For HfTi2MoN4 (P3m1), the pressure is varied until the density reaches 8.72 g/cm³ within 0.01 g/cm³. Each run is a PBE calculation in VASP. Results are available for 0, 1.5, 3, 4.5 and 6 GPa, and nowhere in between.

First, at 4.5 GPa: 8.77 g/cm³. It is known that pressure raises the density. With the current value too high, the next setting is 3 GPa, and it gives 8.73 g/cm³. This is within the tolerance, so the search ends here.